For CsSnBrCl2 (P4/mmm), which biaxial strain in the (001) plane gives a volume per atom of 37.6 Å³, to within 0.1 Å³? Calculations with r2SCAN, run in VASP, will tell us. Calculations can only be run at the following settings: 0, +1, +2 and +3 %.

At +1 %, the first calculation gives 37.0 Å³. The value so far is too low. Since stretching a crystal usually gives it more volume, the next setting should be +3 %, which gives 38.2 Å³. A straight line through the last two runs reaches the target at about +2.0 %. The nearest available setting is +2 %, which gives 37.6 Å³. This result is close enough to the target, so no further runs are needed.

The runs discussed so far are summarised below, in the order in which they were performed.

```json
[
  {"strain (%)": 1, "volume per atom (Å³)": 37.0},
  {"strain (%)": 3, "volume per atom (Å³)": 38.2},
  {"strain (%)": 2, "volume per atom (Å³)": 37.6}
]
```